The density of TiAu (CsCl type) as we varied the pressure

We used GPAW with r2SCAN to work out which pressure gave TiAu (CsCl type) a density of 12.10 g/cm³, allowing 0.03 g/cm³ either way. Only the settings 0, 2.5, 5 and 7.5 GPa are admissible for the calculations.

We opened with a run at 2.5 GPa. It returned 11.91 g/cm³.

At this point the value was too low. We knew that pressure raises the density, so we moved to 5 GPa, which gave 12.09 g/cm³.

That fell inside the tolerance, and we were done after two runs.